Using LDA in SIESTA 5.4.2, we look for the thickness of a film with (001) faces that brings the density of states near the Fermi level of AlCoRu (Cmcm) to 1.268 states/eV per atom, within 0.020 states/eV per atom. PBEsol supplies the relaxed structures on which these calculations rest. We restrict the search to 4.2, 6.4, 8.5 and 10.6 Å, since these are the only settings at which a run is possible.

We begin at 8.5 Å, which gives 1.344 states/eV per atom.

That is too high, and one run does not show which way to go, so we try 10.6 Å. It gives 1.256 states/eV per atom.

With this value inside the tolerance, the search is complete after two runs.